We want to know at what thickness of a film with (100) faces the mean nearest-neighbour distance of MgF2 (rutile) comes to 1.972 Å, give or take 0.002 Å. To find out, we run PBEsol in SIESTA. You can pick from 4.6, 6.9, 9.3 and 11.6 Å, and no other settings are possible for the runs.

We start at 11.6 Å and get 1.978 Å. The first run used the setting at one end of the range, and its result was already too high. That leaves only the settings on one side, so the next run uses 6.9 Å, which gives 1.962 Å. With the target between the results at 6.9 Å and 11.6 Å, the next setting is 9.3 Å, which gives 1.971 Å. The result lies within the tolerance, which completes the search.

The table below lists every run described above, in the order in which it was made.

| thickness (Å) | mean nearest-neighbour distance (Å) |
|---|---|
| 11.6 | 1.978 |
| 6.9 | 1.962 |
| 9.3 | 1.971 |